It was to be found which of 11 point defects in crystals that contain selenium reaches a change in volume per atom of -0.46 %, within 0.06 %. For this, the candidates were calculated one at a time with LDA, using CP2K. For each candidate the distance to the site's neighbours was known beforehand from earlier calculations, as shown in the following table.

| candidate | crystal structure | defect | mean distance to neighbours (Å) |
|---|---|---|---|
| InTlSe2 | I4/mcm | 12.5% Mg | 3.27 |
| ZnSe | wurtzite | 16.7% Al, +2% biaxial strain in the (0001) plane | 2.44 |
| TiMo3Te5Se3 | P3m1 | Bi-doped, cell of 36 atoms | 2.85 |
| Ni3Pb2Se2 | R-3m | 12.5% Ga | 2.67 |
| Ga3InSe2S2 | P3m1 | 8.33% Ge | 2.55 |
| Zr2SeS3 | P3m1 | 16.7% As | 2.72 |
| AlCuSe2 | Amm2 | Si-doped, cell of 36 atoms | 2.54 |
| Cd4Hg2SeS5 | P3m1 | Al-doped, cell of 36 atoms | 2.36 |
| Mo2Se3S | P3m1 | N-doped, cell of 24 atoms | 1.99 |
| Ti2Se3S | P3m1 | As-doped, cell of 24 atoms | 2.53 |
| SnSeS | P6_3mc | 25% Cl | 2.79 |

Earlier results for point defects in crystals that contain selenium show that those with a larger distance to the site's neighbours mostly have a larger change in volume per atom, and this was used to guide the choice of candidates.

The search was started with ZnSe with 16.7% Al, which gave -0.94 %.

Too low a result was obtained, and the next candidate, Ni3Pb2Se2 with 12.5% Ga, was picked for its larger distance to the site's neighbours of 2.67 Å. Its result is -1.75 %.

For Ni3Pb2Se2 with 12.5% Ga, the result went the wrong way, which shows that the distance to the site's neighbours does not decide everything. The search was continued from there. To bring the result up, InTlSe2 with 12.5% Mg was taken next, as its distance to the site's neighbours of 3.27 Å is larger. It gave -0.44 %.

This agrees with the target of -0.46 % within the tolerance, and the search was concluded with this crystal. In total, three runs were made.